## A search of crystals that contain hafnium for a given elastic constant C44

The task is to find, among 13 crystals that contain hafnium, one with an elastic constant C44 of 116.84 GPa, within 5.00 GPa. Candidates are calculated one by one with PET-OMat-S in UPET 0.3.1. For each candidate, the formation energy is known from earlier calculations. The table shows these values.

```
candidate    structure  formation energy (eV/atom)
Cs2HfPCl         P-6m2                      -0.801
ZrHf3            P-6m2                       0.001
Hf4Sn3          P6/mmm                      -0.072
HfIr2      cubic Laves                      -0.667
GdHf2Ge2        I4/mmm                      -0.586
Hf4CN2          I4/mmm                      -1.366
HfTi2C3          P-3m1                      -0.877
HfCo4Ge6         I-42m                      -0.278
HfN          NiAs type                      -1.775
Hf4Tl3          P6/mmm                       0.197
Hf2CN           P4/mmm                      -1.470
Hf5SiN8          F-43m                      -1.511
Hf2VMn4W          R-3m                      -0.159
```

Earlier results for crystals that contain hafnium show that a higher formation energy mostly goes with a lower elastic constant C44. This guides the choice among these candidates.

The first candidate is Hf2VMn4W. Its elastic constant C44 comes out at 101.37 GPa. This is too low. The next candidate should have a lower formation energy. GdHf2Ge2, at -0.586 eV/atom, gives 49.81 GPa. Contrary to the rule of thumb, GdHf2Ge2 moved the result away from the target. The formation energy does not account for everything. More candidates follow. Since the result is too low, the next choice is Hf5SiN8, with a lower formation energy of -1.511 eV/atom. The calculation gives 93.23 GPa. The value falls short. A lower formation energy should help, so HfN (-1.775 eV/atom) is next. It gives 118.67 GPa. The search ends with HfN, at 118.67 GPa, after four runs.